Picking a crystal from crystals that contain zinc by its effective electron mass

In this example we had 14 crystals that contain zinc and wanted to find one with an effective electron mass of 0.310 mₑ, within 0.010 mₑ. We calculated the effective electron mass with r2SCAN+D3(BJ) in the unnamed plane-wave code, one candidate at a time. Earlier calculations had given us the band gap for each candidate. The table below lists them.

| candidate | band gap (eV) |
|---|---|
| Zn3TeS2 (I-4m2) | 1.72 |
| Zn2Al2Se5 (P-3m1) | 0.82 |
| MgZnCdO3 (Cm) | 1.09 |
| Zn3Te2Se (P3m1) | 1.08 |
| ScZnGaO4 (Imma) | 3.40 |
| ZnSe (zinc blende) | 1.94 |
| ZnAg2SiS4 (Pmn2_1) | 1.91 |
| ScZn2Ga3O8 (R-3m) | 3.31 |
| Zn3CdSe2S2 (R3m) | 1.85 |
| ZnIn2SiO6 (I4/m) | 1.24 |
| KZnF3 (cubic perovskite) | 4.67 |
| Zn2GeSnAs4 (I-4) | 0.57 |
| HfZnO3 (R-3) | 4.66 |
| Mg2ZnCdSe4 (Pm) | 2.20 |

Among crystals that contain zinc, a larger band gap had mostly gone together with a larger effective electron mass in earlier results. This pattern helped us decide which candidate to try.

As the first candidate we took ZnIn2SiO6. The result was 0.269 mₑ.

We were below the target. Following the rule of thumb, we tried Zn3TeS2, whose band gap of 1.72 eV is larger. The result was 0.173 mₑ.

Against the rule of thumb, Zn3TeS2 took us further from the target. This showed that the band gap alone did not decide the result, and the search went on. We were below the target. Following the rule of thumb, we tried ScZn2Ga3O8, whose band gap of 3.31 eV is larger. The result was 0.288 mₑ.

From a linear estimate through the last two points, the target lay near a band gap of 3.61 eV. The nearest candidate left was ScZnGaO4, with 3.40 eV. Its result was 0.314 mₑ.

That was close enough, and we had found the crystal we were after.